Calculations with r2SCAN+D3(BJ), run in VASP, can tell us at which biaxial strain in the (0001) plane the volume per atom of Sn2SeS3 (P3m1) comes to 24.364 Å³, within a tolerance of 0.040 Å³. It helps to keep in mind that the calculations cover just 0, +1, +2 and +3 %, and nothing beyond these settings.

The first run, at 0 %, gives 23.799 Å³.

It is known that stretching a crystal usually gives it more volume. Because the result obtained so far is too low, the next run uses +1 %, and it yields 24.084 Å³.

The last two points, joined by a straight line, suggest about +2.0 %. So the next run is at +2 %, the nearest setting, with a result of 24.361 Å³.

The target of 24.364 Å³ has now been reached closely enough, and the search finishes after three runs.